Setting the volume per atom of Sc2GaIn2N5 (R3m) by adjusting the pressure

To find the pressure at which the volume per atom of Sc2GaIn2N5 (R3m) comes to 11.5 Å³ (within 0.1 Å³), I ran PET-OMat-S calculations in UPET. The available runs are at 0, 5, 10 and 20 GPa, and computing at any other setting was not possible.

At 0 GPa, the first calculation comes out at 11.8 Å³.

Given that pressure lowers the volume per atom and that the result is too high, 10 GPa is next. That run returned 11.2 Å³.

The last two results, joined by a straight line, hit the target at roughly 5.0 GPa. So next is 5 GPa, giving 11.5 Å³.

Close enough: the result is within tolerance, and three runs were needed in total.